Selection by maximum zone-centre phonon frequency without LO shift within a set of crystals that contain aluminium

This search covers 12 crystals that contain aluminium. The target is a maximum zone-centre phonon frequency without LO shift of 428.0 cm⁻¹, within 3.0 cm⁻¹. GFN1-xTB calculations in tblite 0.8.0 are run for one candidate at a time.

The table below gives the volume per atom of each candidate, taken from earlier calculations.

| candidate | structure | volume per atom (Å³) |
|---|---|---|
| Al8GaInP10 | Cm | 22.05 |
| Al4AsP3 | Pmm2 | 21.43 |
| AlGaIn4P6 | P3m1 | 24.74 |
| Al6SbAs3P2 | P3m1 | 22.04 |
| AlGa5As3P3 | Pm | 22.89 |
| Al7As5P2 | R3m | 21.54 |
| Al4SbAs2P | P3m1 | 22.38 |
| Al3In3AsP5 | Pmm2 | 23.72 |
| AlGa7Sb2As6 | R3 | 22.69 |
| Al4GaInAs6 | P3m1 | 22.65 |
| Al2Ga6As7N | P3m1 | 21.98 |
| Al7InAs3P5 | Cm | 22.03 |

The choice of candidates follows a trend seen in earlier results for crystals that contain aluminium. In these, a larger volume per atom usually comes with a lower maximum zone-centre phonon frequency without LO shift.

We start with Al4GaInAs6. The calculation gives 367.9 cm⁻¹. The value is below the target. The next candidate needs a smaller volume per atom. Al7As5P2 has 21.54 Å³ and gives 428.6 cm⁻¹. This crystal meets the requirement. The search ends after two runs.